# Finding the share of Ge replaced by Si that gives Ge3N4 (I-43d) a target volume per atom

Which share of Ge replaced by Si brings the volume per atom of Ge3N4 (I-43d) to 11.32 Å³, within 0.09 Å³? The answer is sought with r2SCAN in the unnamed code. Calculations are available only at the following settings: 0, 33.3, 50, 83.3 and 100 %.

The first run, at 83.3 %, gives 9.82 Å³.

This is too low, and one run does not show which way to go. A second run at 100 % gives 9.55 Å³.

That moved away from the target. A run on the other side, at 50 %, gives 10.38 Å³.

Moving further in the same direction, to 33.3 %, gives 10.66 Å³.

The direction was right, the step too small. A run at 0 %, further on, gives 11.26 Å³.

That falls within the tolerance, which ends the search. It took five runs in total.